Here the goal is a density of 11.97 g/cm³ for NiAuSn (I4/mmm), to within 0.01 g/cm³, by adjusting the strain along [100] under uniaxial stress. I did the calculations with HSE06 in the unnamed code. For this I'm restricted to runs at -1.5, -0.75, 0, +0.75 and +1.5 %.

I started at +0.75 % and got 12.00 g/cm³. The result so far is too high, and stretching a crystal usually lowers its density. That points to +1.5 %, and the run there gave 11.97 g/cm³. That is within the tolerance, so I stopped there.